We determine the share of Al replaced by Ga at which the mean nearest-neighbour distance of Al3InO6 (R3) reaches 1.971 Å, within 0.003 Å, using MACE-MPA-0 calculations in MACE 0.3.16. Calculations are available only at 0, 33.3, 66.7 and 100 %.

At 66.7 %, the first calculation yields 1.950 Å. The value is too low. One run cannot indicate the direction, so we add a second run at 0 %, which gives 1.908 Å.

The last step moved in the wrong direction, so the next run is at 100 %, on the other side. It gives 1.973 Å. This value falls within the tolerance, and no further runs are needed.